We wish to determine the biaxial strain in the (001) plane that brings the density of Ta2O5 (C2/c) to 8.522 g/cm³, to within 0.008 g/cm³. The calculations are made in MACE with MACE-MPA-0+D3(BJ). In the present case, a calculation can be run at 0, +0.5, +1 and +1.5 % only.

A first calculation is made at 0 %. The result is 8.675 g/cm³. The current value is too high. From physics we expect the following: stretching a crystal usually lowers its density. Following this, we continue with +1 % and obtain 8.570 g/cm³.

A straight line through the last two results reaches the target at about +1.46 %. The nearest available setting is +1.5 %, which gives 8.518 g/cm³. Since this value is close enough to the target of 8.522 g/cm³, the search is complete. It took three runs.